### A search over crystals of space group Cm for a set band gap

This example searches among 16 crystals of space group Cm. The goal is a band gap of 1.807 eV, within 0.100 eV. Each run calculates one candidate with HSE06@PBE in GPAW. Structure relaxation was done earlier, with PBEsol.

We start from the mean atomic mass, which is known for all candidates:

```
candidate     mean atomic mass (u)
Al4Ga2As5P                      54
Al4GaP5                         33
AlGa2BN4                        29
MgZnSn2O6                       42
Si5GeC6                         24
Cd4SeS3                         78
HfSi3Ge2N8                      37
Ge3Te2S                         84
MgCd2HgSe4                      96
Sn2Pb4Te3Se3                   140
BaSrZrHfO6                      59
ZnPbS2                          84
Zn4Pb4SeS7                      87
Ge3PbTe4                       117
Mg3Cd3SeS5                      54
Zr2SiGe3N8                      39
```

What do earlier results tell us? For crystals of space group Cm, the band gap is mostly smaller when the mean atomic mass is higher. We pick candidates with this in mind.

The first candidate is BaSrZrHfO6. Its band gap comes out as 5.549 eV.

This is too high. So we pick a crystal with a higher mean atomic mass: Sn2Pb4Te3Se3, with 140 u. It gives 0.412 eV.

By a linear estimate, the target needs a mean atomic mass of about 118 u. The nearest crystal left is Ge3PbTe4, with 117 u. Its value is 0.899 eV.

A linear estimate from the last two results gives a mean atomic mass of about 74 u. Among the crystals left, Cd4SeS3 is nearest, at 78 u. There we get 1.833 eV.

So this is the crystal we wanted. The search took four runs.